**Identifying a crystal with the target shear modulus among crystals of two elements**

Which of 9 crystals of two elements has a shear modulus of 27.8 GPa within 3.0 GPa? The shear modulus is calculated with PET-OMat-S in UPET, one candidate at a time. From earlier calculations, the candidates have the following mean nearest-neighbour distances.

```
candidate  structure  mean nearest-neighbour distance (Å)
Cu3Rh           R-3m                               2.5660
NbMo3          Fm-3m                               2.7685
Si7Pb             Pm                               2.3967
ZnCo       NiAs type                               2.5709
Ta2Ag      CdI2 type                               2.6589
AlMo3           Immm                               2.6650
TiO2        P4_2/mnm                               1.9622
Hg6Mo          Fm-3m                               3.0521
AgAu          P4/mmm                               2.9221
```

Previous results for crystals of two elements link a larger mean nearest-neighbour distance mostly to a lower shear modulus, and the choice is based on this.

1. First, AlMo3 is calculated, giving 86.7 GPa.
2. Too high. The next candidate has a larger mean nearest-neighbour distance: Hg6Mo, at 3.0521 Å, gives 26.6 GPa.

This result is within tolerance of the target, so this is the crystal sought.